Searching crystals that contain bromine for one with the wanted maximum zone-centre phonon frequency without LO shift

Here is the search for a maximum zone-centre phonon frequency without LO shift of 396.1 cm⁻¹, within 10.0 cm⁻¹, among 11 crystals that contain bromine. The maximum zone-centre phonon frequency without LO shift was calculated for one candidate at a time, with PET-OMAD-S in UPET.

The mean atomic mass of each candidate, which was already available, is shown in the table that follows.

| candidate | mean atomic mass (u) |
|---|---|
| K2IBr (P4/mmm) | 71 |
| SnBr2 (rutile) | 93 |
| CsBrO3 (R3m) | 52 |
| RbHgBr3 (cubic perovskite) | 105 |
| K2PtBr4 (P4/mmm) | 85 |
| Cs2Pb2Br3Cl3 (P-4m2) | 103 |
| Mg2PbPBr3 (P4/mmm) | 75 |
| CsGeI2Br (Pmmm) | 108 |
| InAgPBr (P2/m) | 83 |
| Ca2Si2As3Br3 (Cm) | 60 |
| CsCdIBr2 (P4/mmm) | 106 |

I chose candidates with one trend in mind: in earlier results for crystals that contain bromine, those with a higher mean atomic mass tend to have a lower maximum zone-centre phonon frequency without LO shift.

I started with RbHgBr3, which came out at 154.9 cm⁻¹. Since the result is below the target, I picked InAgPBr, whose mean atomic mass is lower, at 83 u. It came out at 263.8 cm⁻¹. That is too low, so the next candidate had a lower mean atomic mass: Mg2PbPBr3, at 75 u. It gave 219.6 cm⁻¹. Mg2PbPBr3 went the wrong way, contrary to the rule of thumb, which shows that the mean atomic mass is not the whole story. Being below the target, this pointed towards a lower mean atomic mass, so I took Ca2Si2As3Br3 next, with a mean atomic mass of 60 u, and got 401.9 cm⁻¹. So this is the crystal in question, and the search ended after four runs.